Searching crystals that contain bismuth for a target density

I look among 14 crystals that contain bismuth for one with a density of 6.03 g/cm³ within 0.20 g/cm³, calculating each candidate in turn with PET-MAD-S 1.6 in UPET.

Below, the candidates are listed with their known mean atomic mass.

```
candidate     structure  mean atomic mass (u)
K2AuBi            F-43m                121.04
AlGa3Bi3P          Pmm2                111.76
BiSb                R3m                165.37
BiSb               P2/c                165.37
LiBiSe2            R-3m                 93.47
SrZrPt2Bi2          R3m                164.49
InAg9AuBi          Amm2                124.30
Al3GaBiSb3         Pmm2                 90.62
Al2Ga2Bi2SbP         C2                 95.51
AlGa3Bi2As2        P3m1                100.49
YBi           rock salt                148.94
BiPO4              Cmcm                 50.66
AuSn2Bi           P-3m1                160.84
CuPdSnBi           P3m1                124.41
```

Earlier results for crystals that contain bismuth show that those with a higher mean atomic mass mostly have a higher density. I used this to choose among the candidates.

The first candidate is YBi, with a density of 7.82 g/cm³. Too high, so next comes AlGa3Bi3P with a lower mean atomic mass of 111.76 u, giving 6.44 g/cm³. Drawing a straight line through the last two results, I expect the target at a mean atomic mass of about 100.71 u. AlGa3Bi2As2, with 100.49 u, is nearest and gives 6.11 g/cm³. With this result, the search is complete. This is the crystal I was after.